We sought the share of Hf replaced by V at which Hf4CN (Cmmm) had a lattice parameter b of 7.6014 Å, within 0.0050 Å, and answered the question with r2SCAN in VASP. Calculations could be performed at 0, 6.25, 12.5 and 25 %, and at these settings alone.

The value obtained in the first run, at 0 %, was 7.5782 Å. A value that was too low came from the first run, which had used the outermost setting. This left settings on a single side, and the run with 6.25 % that came next gave 7.5826 Å. The previous step had fallen short of the target while going in the right direction, so 12.5 % was taken next. It gave 7.5896 Å. The last two runs, joined by a straight line, pointed to about 23.0 %. The next run was therefore made at 25 %, the nearest setting available, and gave 7.6146 Å. No setting met the tolerance. The target of 7.6014 Å fell between the results for the adjacent settings 12.5 % and 25 %, of which 12.5 % came closer with 7.5896 Å. Linear interpolation placed the target at about 18.4 %.